The aim is to find the pressure at which the lattice parameter a of YSc2Al3O9 (Cmmm) reaches 5.201 Å, to within 0.002 Å. This is answered with SevenNet-0 calculations in SevenNet 0.13.0. It should be borne in mind that the workflow permits runs at 0, 2, 4 and 6 GPa alone.

Run one is made at 6 GPa and gives 5.167 Å. The value so far is too low. Since pressure usually shortens the lattice parameters, the next setting lies on the side this indicates, and 4 GPa gives 5.183 Å. The last two points, joined by a straight line, meet the target at around 1.8 GPa. Taking the nearest available setting, 2 GPa, the result is 5.200 Å. With this the target of 5.201 Å is met to within tolerance, and no further runs are needed.